Which of 11 crystals of space group Pmmm that contain oxygen has an effective electron mass of 0.508 mₑ, within 0.010 mₑ? Effective electron mass is calculated for one candidate at a time with PBE in the unnamed plane-wave code.

The table lists the band gap of every candidate, taken from earlier calculations.

| candidate | band gap (eV) |
|---|---|
| ZrHfSn2O8 | 1.78 |
| ZrHfGe2O8 | 0.95 |
| ZrHfSiGeO8 | 1.33 |
| HfSiGe2O8 | 1.37 |
| BaSrHfTiO6 | 2.37 |
| SrCaHfSnO6 | 3.33 |
| SiSn3O8 | 0.84 |
| BaSrZrHfO6 | 3.43 |
| SiGe2SnO8 | 1.27 |
| BaSrHfSnO6 | 3.20 |
| SrHfSnPbO6 | 3.25 |

Earlier results for crystals of space group Pmmm that contain oxygen show that those with a larger band gap mostly have a larger effective electron mass. This guides the choice of candidates.

The first candidate is SiGe2SnO8. Its effective electron mass is 0.227 mₑ. Below target. A candidate with a larger band gap is taken: SrCaHfSnO6, band gap = 3.33 eV, giving 0.335 mₑ. The value is too low. BaSrZrHfO6, whose band gap is larger at 3.43 eV, is calculated next and gives 0.507 mₑ. The result matches 0.508 mₑ, so this crystal is the one sought. The search ends after three runs.